The aim is a strain normal to the plane of −0.50 % for NdS (rock salt), with a tolerance of 0.05 %. The required biaxial strain in the (001) plane is located by a series of PET-OMat-S calculations in UPET 0.3.1. The settings considered here are restricted to -2, -1, +1 and +2 %.

Starting at −2 %, the calculation gives 0.54 %.
It is known that a crystal that is stretched in a plane usually gets thinner across it. With the current value too high, the calculation was therefore repeated at −1 %, which yielded 0.27 %.
A linear estimate from the last two runs places the target near +1.9 %. The closest setting available is +2 %, and it yields −0.49 %.
With this value, the target of −0.50 % is met within the tolerance, so the search was ended after three runs.